This page tracks a search among 11 crystals that contain palladium. The goal is a Debye temperature of 323 K, give or take 7 K. Candidates are calculated one by one with PET-OMAD-S in UPET. Earlier calculations give the volume per atom of each candidate. The table below lists them.

| candidate | volume per atom (Å³) |
|---|---|
| TiPdSi2 (Pmc2_1) | 14.465 |
| CaPd2Ge2 (I4/mmm) | 18.365 |
| La2Pd3Pt3 (P-4m2) | 17.748 |
| Na2Pd3Se4 (Fddd) | 22.064 |
| Zr2Pd12Si3Ge (P-6) | 14.743 |
| ScPdSi (Pnma) | 16.065 |
| PdPtSiGe (Pm) | 15.364 |
| Ti2TaPd3Ge3 (Amm2) | 15.306 |
| Pd3Rh (Cu3Au type) | 14.269 |
| Pd6SiGe2 (P-6) | 14.489 |
| VPd (P4/mmm) | 13.597 |

The choice is guided by earlier results for crystals that contain palladium. They show that a larger volume per atom mostly comes with a lower Debye temperature. For Na2Pd3Se4, the first candidate, we get 144 K. Since the value is too low, we look for a smaller volume per atom. La2Pd3Pt3 has 17.748 Å³. It gives 324 K. This is the crystal the search was after. It took two runs to find it.